Finding the biaxial strain in the (001) plane that gives NbWO4 (Pmn2_1) a chosen mean nearest-neighbour distance

We want the biaxial strain in the (001) plane that brings the mean nearest-neighbour distance of NbWO4 (Pmn2_1) to 2.0000 Å, to within 0.0008 Å. Calculations with PBE in VASP are used to find it. The available settings are 0, +1.2, +2.4 and +3.6 %. Calculations at any other setting cannot be requested.

The search begins with a run at +3.6 %, which gives 2.0154 Å. The current value is too high. Since stretching a crystal usually moves its atoms apart, the next setting has to lie on the side that corrects this, which is +2.4 %. It gives 2.0096 Å.

Drawing a straight line through the last two results, we expect the target near +0.4 %. We run the closest available setting, 0 %, and get 2.0002 Å. This meets the target within the tolerance, and the search is complete after three runs.